Using r2SCAN in VASP, we determine at which biaxial strain in the (001) plane the volume per atom of ZrHf2VO8 (Cmmm) comes to 11.68 Å³, within 0.03 Å³. Keep in mind that runs exist only for -3.6, -2.4, -1.2 and 0 %, so the answer must be one of these settings.

A first calculation at 0 % yields 11.86 Å³. Because stretching a crystal usually gives it more volume, a result that is too high tells us which side to search on. The next run uses −2.4 % and gives 11.51 Å³.

A straight line through the last two runs reaches the target at about −1.2 %. The nearest available setting is −1.2 %, which gives 11.68 Å³. This is within the tolerance, so the search ends here.